**Search over pressure for a set elastic constant C11 of NaCl (rock salt)**

Search for the pressure that brings the elastic constant C11 of NaCl (rock salt) to 75 GPa, within 3 GPa, using PBEsol calculations in Quantum ESPRESSO. The available settings are 0, 2, 4 and 6 GPa. No runs are possible between or beyond them.

Run 1, at 0 GPa, gives 55 GPa. A value below the target at the end of the range leaves only one direction open. The run with 4 GPa comes next and gives 97 GPa. Drawing a straight line through the last two points puts the target near 1.9 GPa. The closest setting on offer is 2 GPa. Result: 76 GPa. That meets the target of 75 GPa within tolerance. No further runs needed.